Target formation energy among crystals of space group Im-3

We look among 14 crystals of space group Im-3 for a formation energy of 0.17 eV/atom within 0.03 eV/atom, calculating one candidate after another with PBE in VASP.

Candidates with their known mean atomic mass:

| candidate | mean atomic mass (u) |
|---|---|
| NdFe4Sb12 | 107.57 |
| CaV4Cu3O12 | 31.32 |
| Y12Co6Pb | 85.67 |
| ErNi4As12 | 76.54 |
| LaRu4Sb12 | 117.90 |
| RhSb3 | 117.05 |
| LaOs4Bi12 | 200.45 |
| ErNi4Ge12 | 74.92 |
| LaRu4As12 | 84.84 |
| La12InCo6 | 112.39 |
| HoCo4Sn12 | 107.36 |
| LiHo12Mn6 | 121.88 |
| LaRu4P12 | 53.82 |
| LaOs4As12 | 105.82 |

Earlier results for crystals of space group Im-3 show that those with a higher mean atomic mass mostly have a higher formation energy. This guides the choice.

1. HoCo4Sn12 comes first and yields -0.07 eV/atom.
2. Too low. Next is LiHo12Mn6, whose mean atomic mass is higher (121.88 u). Result: 0.12 eV/atom.
3. The result is too low. LaOs4Bi12, with the higher mean atomic mass of 200.45 u, follows and gives 0.16 eV/atom.

This matches 0.17 eV/atom within the tolerance, so this crystal is the one looked for.